For HfN (rock salt), a mean nearest-neighbour distance of 2.248 Å is targeted, with a tolerance of 0.003 Å. The biaxial strain in the (001) plane is varied, and each setting is calculated with PET-OMat-S in UPET 0.3.1. The calculations are available only at the following settings: -2.4, -1.6, -0.8 and 0 %.

Starting at 0 %, the calculation returns 2.267 Å.

The value obtained so far was too high. It is known that stretching a crystal usually moves its atoms apart. The next run therefore used -0.8 %, on the side this points to. It gave 2.249 Å.

The result meets the target of 2.248 Å within the tolerance. No further run is needed, and the search ends after two runs.